Setting the biaxial strain in the (100) plane so that BaHfFe2Si2 (P4mm) has the required in-plane stress

The in-plane stress of BaHfFe2Si2 (P4mm) is to be brought to −1.878 GPa, within 0.200 GPa, by choosing the biaxial strain in the (100) plane. Each run is a SevenNet-0 calculation in SevenNet 0.13.0. We may carry out runs at -1.6, -0.8, +0.8 and +1.6 % and at no intermediate or additional settings.

At +0.8 % the result is 0.783 GPa.

So far the result is too high, and more stretching needs more tensile stress. This points to −1.6 %, where we obtain −1.841 GPa. The result agrees with the target of −1.878 GPa within the tolerance, so no further runs are needed.